# A search over share of Cd replaced by Mg for a chosen volume per atom of ZnCdO2 (P3m1)

This search concerned the share of Cd replaced by Mg needed for ZnCdO2 (P3m1) to reach a volume per atom of 12.329 Å³, within 0.100 Å³. The volume per atom was calculated with MACE-MPA-0, using MACE 0.3.16. Runs were possible at 0, 33.3, 66.7 and 100 % and at no intermediate or further settings.

At 33.3 %, the first run gave 13.796 Å³. The value lay above the target, but one run did not indicate the direction of change. A second run at 66.7 % gave 12.964 Å³. Drawing a straight line through the last two results placed the target near 92 %. The closest setting available was 100 %, and it gave 12.259 Å³. This met the target within the tolerance, which concluded the search.